**Which of the films with (0001) faces that contain oxygen has the required ionisation energy**

Target: an ionisation energy of 7.9 eV, within 0.1 eV. Candidates: 11 films with (0001) faces that contain oxygen. Method: HSE06@PBE in GPAW 26.7.0, one crystal per run. Structural relaxation was done separately, with PBEsol, ahead of the calculations reported here.

From earlier calculations, the band gap of each candidate is already known:

```
candidate        crystal structure                     film  band gap (eV)
La2O3(0001)                  P-3m1                   12.1 Å            5.6
Si7Se2O12(0001)                  –  13 Å, Se at the surface            3.6
Mg2Pt3O8(0001)                R-3m                    4.8 Å            3.4
Al2O3(0001)                   R-3c                   10.9 Å            6.5
Al8In2O15(0001)                  –  11 Å, In at the surface            3.7
Y2O3(0001)                    R-3c                    7.5 Å            4.3
Ga3NO3(0001)                P6_3/m                    4.7 Å            2.1
Bi2O3(0001)                   R-3c                    6.9 Å            3.2
Si5Se2O8(0001)                   –   9 Å, Se at the surface            3.6
MgSnO3(0001)                   R-3                   14.1 Å            4.6
C5S2O8(0001)                     –    8 Å, S at the surface            3.9
```

Among films with (0001) faces that contain oxygen, a larger band gap has mostly gone with a higher ionisation energy in earlier results, and this guides which candidate to try next.

We start with Ga3NO3(0001). It gives 6.4 eV.

The result falls short, so we pick C5S2O8(0001), with a larger band gap of 3.9 eV. Its result is 6.9 eV.

That is below the target, so the next candidate should have a larger band gap: La2O3(0001), whose band gap is 5.6 eV. It gives 6.6 eV.

La2O3(0001) went the wrong way, contrary to the rule of thumb. Clearly the band gap does not decide everything here, and we carry on. Since the value is too low, the next choice is Al2O3(0001), whose band gap of 6.5 eV is larger. It yields 7.9 eV.

This crystal falls within the tolerance of the target, so the search ends with it.